We look for the strain along [1-100] under uniaxial stress that gives Ag (R-3m) a volume per atom of 17.274 Å³, within 0.020 Å³. Each run is an EAM calculation in LAMMPS. Runs were possible at a fixed set of settings only. These were -3, -1.5, 0, +1.5 and +3 %.

The first run is at −3 %. It gives 16.961 Å³. It is known that stretching a crystal usually gives it more volume. With the value too low, the search turns to 0 %. The result there is 17.101 Å³. A linear estimate from the last two results points to about +3.7 %. We run the closest setting, +3 %, and get 17.284 Å³. That is within the tolerance, and the search ends.